## Crystals that contain tantalum and their densities of states near the Fermi level: finding a match

Let's find which of 13 crystals that contain tantalum reaches a density of states near the Fermi level of 0.266 states/eV per atom, within 0.030 states/eV per atom. The density of states near the Fermi level of each candidate comes from r2SCAN in VASP, one at a time.

So before starting, here is the volume per atom of each candidate, as found in earlier calculations.

\begin{tabular}{lrr}
\hline
candidate & structure & volume per atom (Å³) \\
\hline
TaAl2Ru & I-4m2 & 15.109 \\
TaRu3W4 & P4/mmm & 15.378 \\
Ta2NbRu4W & P4mm & 15.649 \\
TaN & WC type & 10.816 \\
TaNbN2 & Imm2 & 10.840 \\
TaNbC2 & Pmm2 & 11.574 \\
ZrHfTaSi & Pm & 19.186 \\
TiTaW2 & Pmmm & 16.452 \\
TaBe2 & cubic Laves & 11.511 \\
TaNb2P3 & Immm & 16.254 \\
Ta2NbP3 & P-3m1 & 16.134 \\
HfTaIr6 & Fm-3m & 15.082 \\
Ta3MoC4 & Pm-3m & 10.972 \\
\hline
\end{tabular}

For crystals that contain tantalum, the volume per atom and the density of states near the Fermi level have mostly risen together in earlier results: a larger volume per atom, a higher density of states near the Fermi level. That tells us where to look next.

The first candidate is TaNbC2, which gives 0.792 states/eV per atom. Too high. We go to a smaller volume per atom and take TaNbN2, whose volume per atom is 10.840 Å³. That gives 0.041 states/eV per atom. The linear estimate says a volume per atom of about 11.060 Å³. The best match left is Ta3MoC4, with 10.972 Å³, and it comes out at 0.396 states/eV per atom. We've now done three runs, and it's worth stepping back. The pattern in the results, together with the search rule, points to a volume per atom between 10.840 Å³ and 10.972 Å³. When we check the candidates we haven't run yet, none of them has a value there. So we stop here without a match, and the closest result remains 0.396 states/eV per atom for Ta3MoC4.